Goal: find the biaxial strain in the (001) plane at which the mean nearest-neighbour distance of WMo (P2/m) reaches 2.6925 Å, within 0.0040 Å. Calculated with PET-OMAD-S in UPET 0.3.1. We can compute at 0, +1, +2 and +3 % and at no other settings.

First run at 0 %: 2.7178 Å.
The first run used the setting at one end of the range. Its value was too high. Only settings on one side are left, so +1 % is next. It gives 2.6992 Å.
Right direction, not far enough. Next: +2 %. It gives 2.6812 Å.
There is no setting that works. +1 % gives a result on one side of 2.6925 Å, +2 % on the other. Both are outside the tolerance. We keep +1 %, with 2.6992 Å, as the closest. Between the two, a straight line reaches the target at about +1.4 %.